Selection of crystals that contain copper by volume per atom

Among 11 crystals that contain copper, one is sought whose volume per atom equals 15.03 Å³, to within 0.40 Å³. Candidates are calculated one after another with PBE, using VASP.

Each candidate's mean atomic mass has been determined previously and is shown below.

| candidate | structure | mean atomic mass (u) |
|---|---|---|
| MgCr4CuSe8 | F-43m | 66.26 |
| Cu2SiSnO4 | P-3m1 | 42.24 |
| CoCuSn2 | P-6m2 | 89.97 |
| Cr2CuS4 | spinel | 42.25 |
| BaCuSbF | P4/nmm | 85.41 |
| LaCu2Sn2 | P4/nmm | 100.68 |
| CrAl5CuW | P4/mmm | 54.29 |
| CuIr | P-3m1 | 127.88 |
| Zn2CuGeO4 | R3m | 41.37 |
| MgCu2GeTe4 | I-4 | 91.80 |
| In2CuSn | P4/mmm | 102.97 |

Earlier results for crystals that contain copper show that those with a higher mean atomic mass mostly have a larger volume per atom, and this tendency guides the choice of candidates. Starting with Zn2CuGeO4, the calculated volume per atom amounts to 12.69 Å³. Since the value falls short of the target, the search turns to a crystal with a higher mean atomic mass, namely CrAl5CuW (54.29 u). The result is 14.22 Å³. The last two results, taken along a straight line, suggest a mean atomic mass near 61.13 u. Among those not yet calculated, MgCr4CuSe8 comes closest at 66.26 u. Its result is 21.20 Å³. Taken together with the guiding rule, the results place the mean atomic mass of the desired crystal between 54.29 u and 66.26 u, in keeping with the target of 15.03 Å³. No candidate yet to be examined has a mean atomic mass in this range, and the search therefore concluded without a result. Of the crystals computed, CrAl5CuW came closest, with 14.22 Å³.